We sought the share of Cl replaced by Br at which the volume per atom of CsCdCl3 (cubic perovskite) reaches 33.4 Å³, within 0.2 Å³, using r2SCAN calculations in VASP 6.6.1. Only the settings 0, 33.3, 66.7, 83.3 and 100 % are accessible in the present set of runs.

Our initial setting of 100 % gives 34.1 Å³.

66.7 % was tried next, because the first run, made at the end of the range of settings, gave a value that was too high and left candidates on one side only. It gave 32.4 Å³.

From a straight line through the two most recent points, the target lies at roughly 86 %. At 83.3 %, the closest setting available, we obtain 33.3 Å³.

This lies within the tolerance, and the search for 33.4 Å³ ended after three runs.

A full record of the runs, kept in the order of execution, is given in the table below.

| share replaced (%) | volume per atom (Å³) |
|---|---|
| 100 | 34.1 |
| 66.7 | 32.4 |
| 83.3 | 33.3 |